**Tuning the density of Si5Ge9 (R3m) through the biaxial strain in the (0001) plane**

The question was what biaxial strain in the (0001) plane brings the density of Si5Ge9 (R3m) to 4.28 g/cm³, give or take 0.01 g/cm³. I searched for the answer with PBE in CP2K 2026.2. Runs are possible only at -1.6, -0.8, 0, +0.8 and +1.6 %.

I began with +1.6 %, which gave 4.06 g/cm³. The last result was too low, and since stretching a crystal usually lowers its density, +0.8 % was the sensible next setting. That run gave 4.11 g/cm³. A linear estimate from the two latest runs gives about −1.92 %. The nearest available setting is −1.6 %, and there the result was 4.28 g/cm³. This meets the target of 4.28 g/cm³ within the tolerance, and I ended the search after three runs.